We look among 9 crystals that contain bismuth for a band gap of 2.28 eV, within 0.06 eV. The band gap is computed for a single candidate at a time, using PBE+D3(BJ) in VASP.

Earlier calculations supply one number per candidate: its mean nearest-neighbour distance. The table gives these numbers.

| candidate | mean nearest-neighbour distance (Å) |
|---|---|
| CuBiSe2 (P3m1) | 2.52 |
| InBi2SbTeSe5 (Cm) | 2.81 |
| BiTe (R-3m) | 3.20 |
| CuBiCl4 (C2/m) | 2.62 |
| BiSbTeSe2 (C2/m) | 2.89 |
| Bi4Se5S (Pm) | 2.86 |
| Bi2O3 (Pccn) | 2.14 |
| BiSbSe2Br2 (P2_1/m) | 2.81 |
| BiIO (P4/nmm) | 2.69 |

For crystals that contain bismuth, earlier results point one way. When the mean nearest-neighbour distance is larger, the band gap is mostly smaller. That helps decide which candidate to try.

For BiSbTeSe2, the first candidate, the band gap is 0.25 eV. To bring the value up, we need a smaller mean nearest-neighbour distance. CuBiSe2 has 2.52 Å and gives 0.00 eV. The rule of thumb fails for CuBiSe2. Its result lies further off. Clearly the mean nearest-neighbour distance is not the only factor, so the search goes on. To bring the value up, we need a smaller mean nearest-neighbour distance. Bi2O3 has 2.14 Å and gives 2.25 eV. So the search has found its crystal. It took three runs.